Goal: the biaxial strain in the (001) plane where Ba2NbInO6 (P4/mmm)'s in-plane stress comes to 2.8 GPa, within 0.3 GPa. Calculations are done with PBE in Quantum ESPRESSO. We can run the calculation at -1, -0.5, +0.5 and +1 % only.

Start at +0.5 %. The result is 1.4 GPa.
At this point the value is too low. The next setting follows from a known fact: more stretching needs more tensile stress. So we take +1 %. This gives 2.8 GPa.
This meets the target 2.8 GPa. No further runs are needed.